Using the unnamed code with HSE06, I determine at which biaxial strain in the (10-10) plane the maximum zone-centre phonon frequency without LO shift of ZnS (P6_3mc) is 354.95 cm⁻¹, to within 0.80 cm⁻¹. My calculations are restricted to the settings -3.6, -2.4, -1.2 and 0 %, so I cannot evaluate any value in between.

I start at 0 %. The result is 343.33 cm⁻¹.

I began at the extreme setting of the range. That result fell short of the target, which leaves only the settings on one side. With -2.4 % I get 354.60 cm⁻¹. This is within the tolerance, so I stop here.